Selection from films that contain gallium by ionisation energy

Here the question is which of 13 films that contain gallium reaches an ionisation energy of 6.21 eV within 0.08 eV, answered by calculating one candidate at a time with r2SCAN in the unnamed code.

The band gap of each candidate, known from earlier calculations, is listed in the following table.

\begin{tabular}{lrrr}
\hline
candidate & crystal structure & film & band gap (eV) \\
\hline
ScAl3Ga2N6(010) & C2/m & 13.4 Å & 0.8 \\
Al4GaP5(100) & Imm2 & 3.9 Å & 2.6 \\
Al2GaP3(11-20) & P3m1 & 9.7 Å & 1.3 \\
RbGaSbH(11-20) & P3m1 & 10.9 Å & 1.7 \\
AlGaBiAs(11-20) & R3m & 12.6 Å & 0.5 \\
Ga2In3As5(11-20) & R3m & 4.2 Å & 1.9 \\
Sc3GaIn2N6(010) & C2/m & 9.6 Å & 1.0 \\
GaInO3(100) & C2/m & 12.7 Å & 2.5 \\
InGaZnO4(11-20) & R3m & 8.2 Å & 1.9 \\
GaAs(10-10) & wurtzite & 7.0 Å & 1.5 \\
AlGaInAs3(10-10) & P6\_3mc & 7.1 Å & 1.3 \\
GaInAs2(11-20) & P3m1 & 10.3 Å & 1.3 \\
Al3GaP2N2(11-20) & P3m1 & 8.7 Å & 1.4 \\
\hline
\end{tabular}

Among films that contain gallium, a larger band gap has mostly gone with a higher ionisation energy in earlier results, and the choice of candidates follows this trend.

To begin, Al2GaP3(11-20) is taken, giving an ionisation energy of 5.83 eV. Since the value falls short, a candidate with a larger band gap comes next. That is RbGaSbH(11-20) (1.7 eV), which gives 4.15 eV. With RbGaSbH(11-20), the result departs from the target instead of approaching it, so the band gap cannot be the only factor. Since the value falls short, a candidate with a larger band gap comes next. That is Al4GaP5(100) (2.6 eV), which gives 6.24 eV. For Al4GaP5(100), the value of 6.24 eV agrees with 6.21 eV within the tolerance.